Sought among 10 crystals of two elements: an elastic constant C12 of 142 GPa, within 7 GPa. Candidates are calculated one at a time with MACE-MPA-0 in MACE. Known volumes per atom of the candidates, taken from earlier calculations, are listed below.

| candidate | volume per atom (Å³) |
|---|---|
| ZnTe (rock salt) | 23.90 |
| Si3Ge5 (P-43m) | 22.05 |
| CrSn2 (P6_422) | 21.96 |
| CuRu (P4/mmm) | 12.99 |
| CoW7 (Im-3m) | 15.55 |
| Co4Pd (I4/mmm) | 11.91 |
| Ge5C3 (P-43m) | 14.59 |
| Nb7W (Im-3m) | 17.91 |
| TiMo3 (Pm-3n) | 15.86 |
| TiNb2 (CdI2 type) | 17.95 |

In earlier results for crystals of two elements, volumes per atom and elastic constants C12 mostly move in opposite directions: a larger volume per atom usually means a lower elastic constant C12. This guides the choice. The first candidate, TiNb2, gives 134 GPa. Below the target, so a smaller volume per atom is tried next. Nb7W, at 17.91 Å³, gives 137 GPa. This crystal is the one looked for, and the search ends here.